**Among crystals that contain gallium, one crystal with the wanted effective hole mass**

Which of 10 crystals that contain gallium has an effective hole mass of 0.49 mₑ, within 0.01 mₑ? The effective hole mass is calculated with PBE+D3(BJ) in VASP, one candidate at a time. Before these calculations, the structures were relaxed with PBEsol, which is not the method used here. Values of minimum direct gap from prior calculations are available for all candidates:

```
candidate           minimum direct gap (eV)
AlGa4SbAs4 (I-4m2)                      0.4
AlGa4As4P (I-4m2)                       1.0
GaBSbAs (R3m)                           0.8
Al2GaSb2As (Cm)                         0.4
AlGaInAs3 (Imm2)                        0.5
Al2GaSb2As (Imm2)                       0.6
AlGa2As3 (P-4m2)                        0.8
Al2Ga3InAs6 (P31m)                      0.5
Al2GaInN4 (P-42m)                       1.9
Al2GaAsP2 (Cm)                          1.6
```

Among crystals that contain gallium, a larger minimum direct gap has in earlier results mostly gone with a larger effective hole mass. The search makes use of this.

Starting with AlGa4SbAs4, the result is 0.09 mₑ.

Since the result is too low, Al2GaInN4 is chosen next for its larger minimum direct gap of 1.9 eV. The result is 0.49 mₑ.

With the target at 0.49 mₑ, this result is close enough, and the search concludes with this crystal.